So, for Ca5Se4O (I4/mmm): which pressure brings its lattice parameter c to 27.134 Å, to within 0.050 Å? We'll work it out with PBEsol, using Quantum ESPRESSO. The runs are limited to 0, 2, 4 and 8 GPa, with nothing in between.

The first run, at 0 GPa, gives 28.112 Å. So far the result is too high. The physics helps here: pressure usually shortens the lattice parameters. Following that, we pick 4 GPa, which comes out at 27.544 Å.

From a straight line through the last two runs, the target should be around 6.9 GPa. We run at 8 GPa, the nearest available setting, and get 27.109 Å. This is close enough to 27.134 Å, within the tolerance, so the search is done after three runs.